Finding a crystal with a chosen maximum zone-centre phonon frequency without LO shift among crystals that contain iodine

Which of 12 crystals that contain iodine has a maximum zone-centre phonon frequency without LO shift of 302.84 cm⁻¹, within 20.00 cm⁻¹? The maximum zone-centre phonon frequency without LO shift is calculated with PET-MAD-S 1.6 in UPET 0.3.1, one candidate at a time. The table below lists the bulk modulus for each candidate, taken from earlier calculations.

| candidate | structure | bulk modulus (GPa) |
|---|---|---|
| KSr2AsI2 | P-6m2 | 22.77 |
| Cs2IBr | P4/mmm | 12.67 |
| CsI | CsCl type | 11.92 |
| KCuAgI3 | Pmm2 | 24.20 |
| LaSc2S4I | P4/mmm | 50.41 |
| ScV2IN2 | P-6m2 | 139.45 |
| CaHgI3 | R3c | 20.95 |
| Au4IN | I-4m2 | 90.65 |
| Na6ICl5 | Cmmm | 25.17 |
| Na3ICl2 | P-3m1 | 24.10 |
| K2AgWI6 | Fm-3m | 24.33 |
| Ge4Sb2IBr | Cm | 31.56 |

Earlier calculations on crystals that contain iodine show that the maximum zone-centre phonon frequency without LO shift mostly increases with the bulk modulus. This rule, which we apply only to crystals that contain iodine, guides the choice.

For the first candidate, CsI, we obtain a maximum zone-centre phonon frequency without LO shift of 58.46 cm⁻¹.

The value falls short, which points to a crystal with a higher bulk modulus. For Au4IN (bulk modulus 90.65 GPa) the calculation yields 504.25 cm⁻¹.

Drawing a straight line through the last two points, we expect the target near a bulk modulus of 55.08 GPa. The closest remaining candidate is LaSc2S4I, at 50.41 GPa, which yields 300.19 cm⁻¹.

The result fits the target of 302.84 cm⁻¹, so this is the crystal we wanted. In all, the search took three runs.